The biaxial strain in the (001) plane at which the mean nearest-neighbour distance of CuCl2 (C2/m) reaches 2.2762 Å, within 0.0008 Å, is sought by calculations with PBE+D3(BJ) in Quantum ESPRESSO 7.5. Runs are possible only at the following settings: -2.25, -1.5, -0.75 and 0 %.

A first run is made at 0 % and gives 2.2853 Å. The value obtained so far is too high. Since stretching a crystal usually moves its atoms apart, −1.5 % was run next, and 2.2777 Å was obtained.

As the last step fell short, the search continues in the same direction at −2.25 %, where 2.2739 Å is found. 2.2762 Å is bracketed by the results for −2.25 % and −1.5 %, two neighbouring settings, but neither result is within the tolerance, so no setting is found. The nearest result, 2.2777 Å, was obtained for −1.5 %. Interpolation along a straight line between the two gives about −1.80 %.

The runs are summarized in the following table in order of execution.

```
strain (%),mean nearest-neighbour distance (Å)
0,2.2853
-1.5,2.2777
-2.25,2.2739
```